The band gap across crystals of three elements and the crystal closest to a target

Target: a band gap of 0.859 eV, with a tolerance of 0.040 eV, from a pool of 9 crystals of three elements. We calculate candidates one by one with LDA in Quantum ESPRESSO 7.5. The crystal structures were relaxed beforehand with r2SCAN+D3(BJ), a different method from the one used here. We already have the mean atomic mass of each candidate, shown below.

```
candidate  structure  mean atomic mass (u)
SiTeS           Ima2                  62.6
BaTl2O2         R-3m                 115.6
Bi4Te3O3         R3m                 126.7
Al2SeS            Cm                  41.2
WSeS          P6_3mc                  98.3
Re4Te3Se5       P3m1                 126.9
B2AsN             C2                  27.6
ZrHfS4         P-3m1                  66.3
Ga2SeS          P3m1                  62.6
```

Among crystals of three elements, a higher mean atomic mass has mostly gone with a smaller band gap in earlier results. That guides which candidate we try. The first candidate is Re4Te3Se5, and its band gap comes out as 0.000 eV. Since that is too low, we choose SiTeS, with a lower mean atomic mass of 62.6 u, and obtain 0.861 eV. That matches the target 0.859 eV within the tolerance, so this is the crystal we wanted.